To find which of 9 cadmium-doped crystals reaches a change in volume per atom of 1.50 % to within 0.10 %, candidates were calculated in turn using MACE-MPA-0+D3(BJ) as implemented in MACE.

Values of the distance to the site's neighbours from earlier calculations are available for all candidates and are given in the table.

```
candidate    crystal structure                      defect  mean distance to neighbours (Å)
Cu2AgPS4                 I-42m  Cd-doped, cell of 32 atoms                           2.5072
ZnAlInO4                  Imma  Cd-doped, cell of 28 atoms                           2.2264
AlGa3As2P2                  Cm  Cd-doped, cell of 32 atoms                           2.5494
GaIn3Te2Se2               P3m1  Cd-doped, cell of 32 atoms                           2.8173
InCuSe2                  I-42d  Cd-doped, cell of 32 atoms                           2.6359
AlGaInP3                  P3m1  Cd-doped, cell of 36 atoms                           2.5625
Sc3AlN4                   R-3m  Cd-doped, cell of 32 atoms                           2.2835
Al2In2Sb3As               Pmm2  Cd-doped, cell of 32 atoms                           2.7341
ZnBeO2                    P3m1  Cd-doped, cell of 36 atoms                           2.1191
```

Among cadmium-doped crystals, a larger distance to the site's neighbours has in earlier results mostly gone with a smaller change in volume per atom, which served as a guide in choosing the next candidate.

Starting with Cd-doped GaIn3Te2Se2, the calculation gives a change in volume per atom of -0.17 %.

This is too low, so a crystal with a smaller distance to the site's neighbours is taken next: Cd-doped Cu2AgPS4, with a distance to the site's neighbours of 2.5072 Å. It gives 2.40 %.

Drawing a straight line through the last two points suggests a distance to the site's neighbours of roughly 2.6158 Å, and Cd-doped InCuSe2, at 2.6359 Å, is the closest candidate left. Its value is -0.11 %.

A linear estimate from the two latest results places the target near a distance to the site's neighbours of 2.5533 Å. The nearest remaining crystal is Cd-doped AlGa3As2P2 (2.5494 Å), which yields 1.52 %.

This crystal is therefore the one that was sought, and the search ended there.